Sheets that contain zirconium: selection of a crystal with a given band gap

For 8 sheets that contain zirconium, the task is to find one whose band gap equals 1.123 eV within 0.040 eV, by calculating the band gap of single candidates in VASP with PBEsol.

The following values of mean nearest-neighbour distance were taken from earlier calculations on the candidates.

| candidate | mean nearest-neighbour distance (Å) |
|---|---|
| Zr2As2BrCl | 2.65 |
| ZrHfTe2Se2 | 2.72 |
| Zr4Se7S | 2.62 |
| ZrO2 | 2.11 |
| ZrTiSeSO4 | 1.97 |
| ZrHf2SnTe3Se4S | 2.67 |
| ZrSn2Te4SeS | 2.74 |
| Zr2Hf2Te4Se3S | 2.69 |

Among sheets that contain zirconium, a larger mean nearest-neighbour distance has mostly been found together with a smaller band gap in earlier results, and the search is guided accordingly.

1. The search begins with ZrHf2SnTe3Se4S, giving 0.000 eV.
2. To bring the value up, the next pick had a smaller mean nearest-neighbour distance. It was Zr2As2BrCl, whose mean nearest-neighbour distance was 2.65 Å, and the result was 1.097 eV.

The result lies within the tolerance, and the crystal is taken as the one that was looked for.